A value of the biaxial strain in the (110) plane is looked for at which the density of Co3Cu (I4/mmm) lies within 0.020 g/cm³ of 9.243 g/cm³. The calculations are done in GPAW 26.7.0 with PBEsol. Runs are restricted to a fixed set of settings, namely -1.6, -0.8, 0, +0.8 and +1.6 %.

The first run is made at 0 %, and a value of 9.296 g/cm³ is obtained. The result obtained so far is too high. This can be corrected by using the fact that stretching a crystal usually lowers its density. On that basis +1.6 % is chosen, giving 9.117 g/cm³. A straight line through the last two runs reaches the target at about +0.47 %. The nearest setting available is +0.8 %, where 9.208 g/cm³ is obtained. Settings 0 % and +0.8 % are neighbours, and their results enclose the target, 9.243 g/cm³. Neither of them is close enough, so the search ends without a match. The best result, 9.208 g/cm³, is given by +0.8 %. By linear interpolation, the target would be reached at about +0.48 %.